### Selection from crystals of space group Ama2 by density

The task is to find, among 10 crystals of space group Ama2, a crystal with a density of 4.66 g/cm³, within 0.20 g/cm³. Candidates are calculated one at a time with PBEsol in GPAW. The mean atomic mass of each candidate is already known and is listed below.

| candidate | mean atomic mass (u) |
|---|---|
| In2CuAgS4 | 66 |
| In2CdS4 | 67 |
| ZnIn2S4 | 60 |
| Ni2CuSn | 75 |
| SiC | 20 |
| MnCu2Sn | 75 |
| TiMn2Sn | 69 |
| TaW | 182 |
| NbCr2Ga | 67 |
| SiGe | 50 |

Earlier results for crystals of space group Ama2 show that a higher mean atomic mass mostly comes with a higher density. This trend guides the choice of candidates. The first candidate is TiMn2Sn, with a calculated density of 7.92 g/cm³. Too high. Moving to a lower mean atomic mass, the next candidate is SiGe (50 u), with a result of 3.90 g/cm³. The linear estimate from the last two results is a mean atomic mass of about 54 u. ZnIn2S4, with 60 u, is the nearest remaining candidate. Its result is 4.30 g/cm³. With the result too low, the search turns to a higher mean atomic mass. In2CuAgS4, with 66 u, gives 4.91 g/cm³. Outcome of the screening: no match. Expected range of mean atomic mass, from the results and the search rule: 60 u to 66 u. Untried candidates in that range: none. Closest computed value: 4.91 g/cm³, for In2CuAgS4.